# Selecting among crystals that contain selenium by minimum optical phonon frequency

Goal: a minimum optical phonon frequency of 59.47 cm⁻¹, within 1.00 cm⁻¹, among 12 crystals that contain selenium. Candidates are run singly with r2SCAN in the unnamed code.

Earlier calculations provide the following mean nearest-neighbour distances for the candidates.

```json
[
  {"candidate": "In5CuSe8", "structure": "F-43m", "mean nearest-neighbour distance (Å)": 2.60},
  {"candidate": "ZnCdSe2", "structure": "Pmn2_1", "mean nearest-neighbour distance (Å)": 2.50},
  {"candidate": "Mg3SeS2", "structure": "P3m1", "mean nearest-neighbour distance (Å)": 2.47},
  {"candidate": "Mg2HgSeS2", "structure": "Cm", "mean nearest-neighbour distance (Å)": 2.49},
  {"candidate": "CdPbTeSe", "structure": "R3m", "mean nearest-neighbour distance (Å)": 2.99},
  {"candidate": "CdAg2SnSe4", "structure": "I-42m", "mean nearest-neighbour distance (Å)": 2.60},
  {"candidate": "Cd2HgSe2S", "structure": "I-4m2", "mean nearest-neighbour distance (Å)": 2.61},
  {"candidate": "Cd2PbSe2S", "structure": "I-4m2", "mean nearest-neighbour distance (Å)": 2.66},
  {"candidate": "MgCdSe2", "structure": "R3m", "mean nearest-neighbour distance (Å)": 2.60},
  {"candidate": "Mg2PbTe2Se", "structure": "Cm", "mean nearest-neighbour distance (Å)": 2.73},
  {"candidate": "MgCd2SeS2", "structure": "Imm2", "mean nearest-neighbour distance (Å)": 2.50},
  {"candidate": "Cd3Te2Se", "structure": "Imm2", "mean nearest-neighbour distance (Å)": 2.72}
]
```

Earlier results for crystals that contain selenium mostly pair a larger mean nearest-neighbour distance with a lower minimum optical phonon frequency. The next candidate is chosen on that basis. Starting with ZnCdSe2, the calculated minimum optical phonon frequency is 35.43 cm⁻¹. To raise the value, Mg3SeS2 (mean nearest-neighbour distance 2.47 Å, so smaller) is tried: 59.75 cm⁻¹. The result lies within the tolerance, so the search stops at this crystal.